For Zn2Cd3O5 (R-3m) I looked for the strain along [0001] under uniaxial stress that gives a volume per atom of 11.59 Å³, accepting a deviation of up to 0.01 Å³. The calculations were done with PET-MAD-S 1.6 in UPET. For this check, calculations are possible at -1, 0, +1 and +2 % only, and I cannot add intermediate settings.

My first setting was 0 %, which gives 11.64 Å³.

Status: the value is too high. From physics, stretching a crystal usually gives it more volume. I therefore ran -1 % next, which returned 11.59 Å³.

That is within tolerance, so I stopped there.